Goal: among 11 crystals of space group P6_3/mmc, a crystal with a density of states near the Fermi level of 0.53 states/eV per atom (within 0.02 states/eV per atom). Each candidate was run singly with PBEsol in GPAW 26.7.0. The crystal structures had been relaxed with r2SCAN before these calculations.

Known beforehand, the mean atomic mass of each candidate is listed below.

```
candidate,mean atomic mass (u)
LiHg3,152
ReB2,69
Ti2AlC,34
Ag,108
V2AsC,47
ReC2,70
Mg2PtSn,91
Sn,119
Ga2Re,109
Sc2BiP,82
Mn3Ge,59
```

For crystals of space group P6_3/mmc, earlier results showed mean atomic mass and density of states near the Fermi level moving in opposite directions: where the mean atomic mass was higher, the density of states near the Fermi level was mostly lower. The candidates were chosen accordingly.

The first crystal calculated was Mg2PtSn, with a result of 0.20 states/eV per atom.

Result too low. Moved to a lower mean atomic mass with V2AsC (47 u): 0.61 states/eV per atom.

Linear estimate from the last two results: target at a mean atomic mass of about 56 u. Closest remaining candidate was Mn3Ge (59 u). Result: 1.29 states/eV per atom.

Contrary to the guide, Mn3Ge gave a result further from the target, which showed that the mean atomic mass was not all that counted. Search continued. To bring the value down toward the target, a higher mean atomic mass was tried: Sc2BiP, at 82 u, which gave 0.52 states/eV per atom.

The value fell within the tolerance, so the search ended with this crystal.